This search sought the biaxial strain in the (110) plane giving NiSi2 (fluorite) a density of 4.969 g/cm³, within 0.005 g/cm³. All runs used PET-OMAD-S with UPET 0.3.1. Runs were possible only at -2.4, -1.6, -0.8 and 0 %.

The first run, at 0 %, gave 4.860 g/cm³. It is known that stretching a crystal usually lowers its density. Because the current value was too low, -1.6 % was chosen next. It gave 4.930 g/cm³.

A linear estimate from the last two runs put the target near -2.49 %. The run at -2.4 %, the closest setting available, gave 4.966 g/cm³. The result fell inside the tolerance, so no further runs were made. The search took three runs.